The biaxial strain in the (001) plane at which ZnCoNiSn (P4mm) reaches a target density

Using PET-OMat-S in UPET, we look for the biaxial strain in the (001) plane at which the density of ZnCoNiSn (P4mm) comes to 9.097 g/cm³, with a tolerance of 0.020 g/cm³. We can only run the calculations at -2.4, -1.2, 0, +1.2 and +2.4 %.

At 0 %, our first run yields 9.037 g/cm³.

The current value is too low, and stretching a crystal usually lowers its density. The next setting is therefore -2.4 %. It returns 9.159 g/cm³.

We fit a straight line to the last two runs and find the target at roughly -1.2 %. Running at -1.2 %, the nearest available setting, gives 9.109 g/cm³.

The search stops here, with three runs in total, because this value matches 9.097 g/cm³ closely enough.